The question was at which biaxial strain in the (001) plane the band gap of SiC (zinc blende) reaches 1.19 eV, within 0.02 eV. I answered it with LDA calculations in ABINIT 10.8.3. Keep in mind that the calculations can only be done at -3.6, -2.4, -1.2 and 0 %.

Starting at 0 %, the calculation gave 1.31 eV.

After the first result came back too high at an end of the range, the search could only go one way. -1.2 % was next in line and returned 1.19 eV.

That was close enough, so the search ended after two runs.